### A target density among crystals of three elements

Which of 12 crystals of three elements has a density of 9.38 g/cm³, within 0.40 g/cm³? The density is calculated for one candidate at a time, with PBEsol in VASP.

The mean atomic mass of each candidate is already known. It is listed below.

| candidate | structure | mean atomic mass (u) |
|---|---|---|
| CaNbO3 | R-3c | 36.2 |
| CoNiSi2 | P2_1/m | 43.4 |
| ZnB12C2 | R-3m | 14.6 |
| Cu4AuSn | C2 | 95.0 |
| ZrTa2N3 | P-6m2 | 82.5 |
| ZnIr2B2 | I4/mmm | 94.3 |
| Ta3CN2 | Ima2 | 97.1 |
| Zr7HfN8 | C2/m | 58.1 |
| Fe2CoPd | I4/mmm | 69.3 |
| Hf3Nb2O10 | I4/mmm | 58.8 |
| Ta2WN3 | Amm2 | 98.0 |
| LaRu2Ge2 | I4/mmm | 97.3 |

The search was guided by earlier results for crystals of three elements. In these, the density is mostly higher where the mean atomic mass is higher. The first candidate is Ta2WN3. Its density is 15.56 g/cm³. This lies above the target. A lower mean atomic mass is needed. Zr7HfN8 has 58.1 u and gives 8.21 g/cm³. A linear estimate from the last two results gives a mean atomic mass of about 64.5 u. The closest remaining crystal is Fe2CoPd, at 69.3 u. Its result is 9.57 g/cm³. This is the crystal that was looked for. No further crystals were checked.